In this section, the biaxial strain in the (0001) plane was sought at which the volume per atom of Ge3Sn3N8 (R3) reached 13.34 Å³ to within 0.02 Å³. The runs were made with PET-MAD-S 1.6 in UPET 0.3.1. No settings other than -0.8, 0, +0.8 and +1.6 % could be used for the runs.

A first run was made at 0 %. It gave 13.19 Å³.

The current result was too low. As stretching a crystal usually gives it more volume, the setting was moved to +0.8 %, where the value came out at 13.33 Å³. Since the value was within the tolerance, the search concluded, having required two runs in all.